# Screening crystals of space group Imm2 for a given minimum direct gap

The aim is to find, among 13 crystals of space group Imm2, a crystal whose minimum direct gap is 3.3 eV to within 0.1 eV. The minimum direct gap was computed with r2SCAN in VASP, one candidate at a time. We did not relax the structures again. They had already been relaxed with PBEsol.

We list below the mean atomic mass of all candidates, which is known beforehand.

\begin{tabular}{lr}
\hline
candidate & mean atomic mass (u) \\
\hline
AlIn2SbAs2 & 88.0 \\
LaScAl2O6 & 33.4 \\
CaSc2TiO6 & 27.4 \\
Zn3SnO4 & 47.4 \\
AlIn4AsP4 & 68.5 \\
BaZrAl2O6 & 37.9 \\
Cd3Pb5O8 & 93.8 \\
ZrTiSnPbO6 & 56.1 \\
Ga3SbAsP & 72.8 \\
SiGe9 & 68.2 \\
YScBN3 & 31.1 \\
Al6InAs2P5 & 41.5 \\
Al3SbAsP & 51.4 \\
\hline
\end{tabular}

Earlier results for crystals of space group Imm2 show that those with a higher mean atomic mass mostly have a smaller minimum direct gap. We use this to guide the choice of candidates.

The search begins with YScBN3. Its minimum direct gap is 1.1 eV. This is too low, so the next candidate should have a lower mean atomic mass. We chose CaSc2TiO6, with a mean atomic mass of 27.4 u, which gives 3.3 eV. With 3.3 eV, the result for CaSc2TiO6 is within the tolerance, and the search ends after two runs.